# Searching among crystals of space group C2/m for a wanted band gap

Among 10 crystals of space group C2/m, we look for one with a band gap of 6.90 eV, to within 0.20 eV. Calculations use PBEsol0 in VASP 6.6.1, one candidate per run. These calculations start from structures that had already been relaxed with PBE. For each candidate, the mean atomic mass is known in advance:

| candidate | mean atomic mass (u) |
|---|---|
| AlIn2Cu3O6 | 45.27 |
| Y6TaNbO14 | 46.88 |
| Zr2PtSnS8 | 62.73 |
| Sc2Si2O7 | 23.46 |
| Bi4AsBrO4 | 105.47 |
| Y2Si2O7 | 31.45 |
| In2Si2O7 | 36.16 |
| TiO2 | 26.62 |
| MgSiO3 | 20.08 |
| ScAlN2 | 24.99 |

Earlier results for crystals of space group C2/m show that those with a higher mean atomic mass mostly have a smaller band gap. We use this to guide the choice.

1. The calculation for TiO2, our first candidate, gives a band gap of 4.99 eV.
2. That's too low, so next is a crystal with a lower mean atomic mass: MgSiO3, at 20.08 u. It gives 6.91 eV.

This is the crystal we were looking for, so the search ends here.